### Target lattice parameter b of HfS2 (single layer) via control of share of S replaced by Se

This search determines the share of S replaced by Se that brings the lattice parameter b of HfS2 (single layer) to 6.3572 Å, within 0.0100 Å. Calculations use PBE and are performed in VASP. Runs are available only at the following settings: 0, 25, 50, 75 and 100 %.

First run: setting 0 %, result 6.3076 Å. The initial run, at the outermost available setting, gave a value that is too low. One side of the range is left. 25 % is tried next and yields 6.3573 Å. The result agrees with the target of 6.3572 Å within the tolerance. The search is complete after two runs. An interpolated estimate for reaching exactly 6.3572 Å is 24.9 %.